Goal: among 16 crystals that contain arsenic, one with a Debye temperature of 384.5 K, within 5.0 K. Candidates run one by one with r2SCAN in GPAW.

The candidates, with mean atomic mass as already known:

```
candidate            mean atomic mass (u)
ZnSiAs2 (I-42d)                      60.8
In2CdSnAs2P2 (Fmm2)                  84.1
Ca3AsCl3 (Pm-3m)                     43.1
Al2SbAs (P3m1)                       62.7
Ga2CdSnAs4 (I-42m)                   83.8
In3As2P (I-4m2)                      87.5
BaCd2As2 (P-3m1)                    102.4
MgGeAs2 (I-42d)                      61.7
Al3AsP2 (Imm2)                       36.3
BeCdGe2As4 (I-4)                     70.8
AlGa5As6 (P3m1)                      68.8
TaAs (NiAs type)                    127.9
Ga5BAs6 (P3m1)                       67.4
Ga5InAs6 (P3m1)                      76.1
GaAs (rock salt)                     72.3
Ga2In2AsP3 (Amm2)                    67.1
```

The choice is guided by earlier results for crystals that contain arsenic: where the mean atomic mass is higher, the Debye temperature is mostly lower.

Start with Ga2In2AsP3. Its Debye temperature is 341.5 K.

That is too low, so the next candidate has a lower mean atomic mass: ZnSiAs2, with 60.8 u. It gives 383.9 K.

This crystal lies within tolerance of the target, and the search is complete.